Finding a suitable electron affinity among films that contain nitrogen

Using r2SCAN+D4 in VASP, we calculate the electron affinity of 9 films that contain nitrogen one at a time until one reaches 1.101 eV, within 0.050 eV. The crystal structures entering these calculations had been relaxed with PBEsol in a prior step. Earlier calculations give the band gap of each candidate, as listed in the following table.

| candidate | crystal structure | film | band gap (eV) |
|---|---|---|---|
| B2PN(11-20) | – | 7 Å, P at the surface | 0.437 |
| GaInN2(11-20) | P3m1 | 8.4 Å | 1.082 |
| In2AsN(110) | – | 9 Å, N at the surface | 0.161 |
| Ga3As2N(100) | Imm2 | 3.7 Å | 2.267 |
| Al3InN4(11-20) | P3m1 | 8.0 Å | 1.776 |
| B10Sb2P3N5(11-20) | – | 7 Å, Sb at the surface | 0.702 |
| Si3N4(0001) | P6_3/m | 7.3 Å | 2.358 |
| Sr2CN2Cl2(010) | C2/m | 10.6 Å | 3.758 |
| B10As2P3N5(11-20) | – | 7 Å, As at the surface | 0.574 |

Within films that contain nitrogen, earlier results link a larger band gap to a smaller electron affinity in most cases, which offers a guide for the search.

We begin with GaInN2(11-20), for which the calculation gives 4.500 eV. Being above the target, this result leads us to Sr2CN2Cl2(010), which has a larger band gap of 3.758 eV. The calculation returns 1.071 eV. Since this result falls within the tolerance, this is the crystal that was sought, found after two runs.